**A survey of phosphorus-doped crystals for a target maximum gap near the Fermi level**

Calculations with the unnamed plane-wave code, using r2SCAN, are performed candidate by candidate in order to find which of 11 phosphorus-doped crystals has a maximum gap near the Fermi level of 1.055 eV, within 0.040 eV. For each candidate the change in volume per atom has been computed before, and the results are set out here.

```json
[
  {"candidate": "Si7Ge3", "crystal structure": "Cm", "defect": "P-doped, cell of 30 atoms", "change in volume (%)": -0.8},
  {"candidate": "Mg3BN3", "crystal structure": "P6_3/mmc", "defect": "P-doped, cell of 56 atoms", "change in volume (%)": 3.6},
  {"candidate": "Al2CS", "crystal structure": "R3m", "defect": "P-doped, cell of 64 atoms", "change in volume (%)": 1.3},
  {"candidate": "SnO2", "crystal structure": "I4_1/amd", "defect": "P-doped, cell of 30 atoms", "change in volume (%)": 4.0},
  {"candidate": "Na2Cu2TeO6", "crystal structure": "C2/m", "defect": "P-doped, cell of 44 atoms", "change in volume (%)": 3.8},
  {"candidate": "Ba3SrH6Se12N2", "crystal structure": "P-6", "defect": "P-doped, cell of 24 atoms", "change in volume (%)": 0.0},
  {"candidate": "GeNi2O4", "crystal structure": "spinel", "defect": "P-doped, cell of 56 atoms", "change in volume (%)": 2.2},
  {"candidate": "Ge2SnTe2Se", "crystal structure": "Cm", "defect": "P-doped, cell of 24 atoms", "change in volume (%)": -4.2},
  {"candidate": "SiSn", "crystal structure": "wurtzite", "defect": "P-doped, cell of 36 atoms", "change in volume (%)": 0.2},
  {"candidate": "PbTe", "crystal structure": "rock salt", "defect": "P-doped, cell of 32 atoms", "change in volume (%)": 0.0},
  {"candidate": "LiScS2", "crystal structure": "R-3m", "defect": "P-doped, cell of 52 atoms", "change in volume (%)": 0.3}
]
```

The choice is guided by earlier results for phosphorus-doped crystals, in which the maximum gap near the Fermi level is mostly larger where the change in volume per atom is larger.

1. The calculation for P-doped SnO2, the first candidate, yields 1.246 eV.
2. The value lies above the target, and P-doped GeNi2O4, whose change in volume per atom of 2.2 % is smaller, is tried next. The result is 0.726 eV.
3. A linear estimate places the target at a change in volume per atom of about 3.3 %, and the remaining candidate nearest to it is P-doped Mg3BN3, whose change in volume per atom is 3.6 %. Its result is 1.076 eV.

This crystal therefore meets the requirement, and the search is complete.